The task is to find the pressure at which Si5Ge2C3 (Imm2) has a lattice parameter a of 3.1839 Å, within 0.0030 Å. I use PET-MAD-S 1.6 calculations in UPET for it. Keep in mind that the setup allows 0, 1.5, 3 and 6 GPa and nothing else.

At 0 GPa, the first run comes out at 3.2376 Å. At this point the result is too high, and pressure usually shortens the lattice parameters. That points to 1.5 GPa, and the run there gives 3.2236 Å. Going by a straight line through the last two points, the target lies at about 5.8 GPa. So I take 6 GPa, the nearest setting, which gives 3.1859 Å. That result is close enough to 3.1839 Å, and the search ends after three runs.